### Looking for the biaxial strain in the (0001) plane that gives Al3In5P4N4 (P3m1) the wanted density

We want the density of Al3In5P4N4 (P3m1) at 4.47 g/cm³, within 0.01 g/cm³, and need the biaxial strain in the (0001) plane that gets us there. Method: PBE, program: VASP 6.6.1. The available settings are limited to 0, +1, +2 and +3 %, and the answer must be sought among these.

First run at 0 %: 4.59 g/cm³.

+2 % is the next setting to try, since the current value is too high and stretching a crystal usually lowers its density. It comes out at 4.47 g/cm³.

That is within the tolerance, so the search stops here after two runs.